For CaTe (rock salt), we look for the pressure at which the minimum direct gap equals 1.93 eV within 0.02 eV. Each run uses PBEsol+D3(BJ)+SOC in VASP. The setting must come from the list 0, 2, 4, 6 and 8 GPa, as these are the only values at which a run is possible.

We begin at 0 GPa and obtain 2.18 eV. With the first run at the outermost setting and its value too high, all remaining settings lie on a single side. The calculation therefore continues with 4 GPa, which yields 2.00 eV.

A straight line through the two latest runs meets the target near 5.6 GPa. The closest setting on offer is 6 GPa. It returns 1.92 eV. Here the result reaches the target of 1.93 eV within the tolerance, and the search ends.